Screening crystals that contain vanadium by quasiparticle mass enhancement

Our goal is a quasiparticle mass enhancement of 1.37, within 0.02, among 12 crystals that contain vanadium. We run PBEsol+DMFT in w2dynamics 1.1.5 on the bands of Quantum ESPRESSO 7.5 on one candidate at a time. The geometries come from an earlier relaxation with r2SCAN. The DMFT results are for the paramagnetic state at 600 K. The table below lists the maximum instantaneous d-shell moment of each candidate, taken from earlier calculations.

| candidate | structure | max. instantaneous moment of a d shell (μB) |
|---|---|---|
| VNi4Mo | Pmmn | 1.878 |
| VWSi2Ge2 | Amm2 | 1.840 |
| VPt2 | Immm | 1.910 |
| Ta2V2CN | P3m1 | 1.854 |
| VCu | CsCl type | 2.330 |
| Ti3VS8 | Immm | 1.921 |
| VPd2 | Immm | 2.100 |
| VRh12Sb3 | Im-3m | 1.822 |
| VMo4Si2Ge | I4/mcm | 1.850 |
| VS | Pnma | 1.905 |
| Ta3VN5 | Cm | 1.803 |
| VAl | Cmmm | 1.875 |

The choice is guided by what earlier results show for crystals that contain vanadium: where the maximum instantaneous d-shell moment is larger, the quasiparticle mass enhancement is mostly larger as well.

The first candidate is VRh12Sb3, and its quasiparticle mass enhancement comes out as 1.16. We are below the target. The next crystal, Ti3VS8, has a larger maximum instantaneous d-shell moment (1.921 μB) and gives 1.53. The last two results give a linear estimate of about 1.878 μB for the maximum instantaneous d-shell moment. Of the crystals still left, VNi4Mo is closest at 1.878 μB. Its result is 1.36. That matches the target within the tolerance, and the search ends with this crystal.